Among 10 crystals of space group P3m1 that contain nitrogen, one with a mean nearest-neighbour distance of 2.3103 Å, within 0.0100 Å, is sought. Candidates are calculated one at a time with PET-MAD-S 1.6 in UPET.

Each candidate comes with a known mean atomic mass:

| candidate | mean atomic mass (u) |
|---|---|
| Ru2MoCN2 | 56.35 |
| ZrTiTaN3 | 60.34 |
| ZrHfTaN3 | 82.11 |
| ScAl2GaN4 | 28.08 |
| Ga3Sb2N | 77.78 |
| Hf2WMo3N6 | 76.06 |
| ZrHfVN3 | 60.45 |
| Sc5BN6 | 26.64 |
| ZrHfNbN3 | 67.44 |
| Al3B2AsN6 | 21.79 |

The choice rests on earlier results for crystals of space group P3m1 that contain nitrogen, in which a higher mean atomic mass mostly comes with a larger mean nearest-neighbour distance.

First up is Ru2MoCN2, with a result of 2.0216 Å. The result is too low. Next is Ga3Sb2N, whose mean atomic mass is higher at 77.78 u, and it gives 2.3113 Å. This crystal meets the target within the tolerance, which ends the search.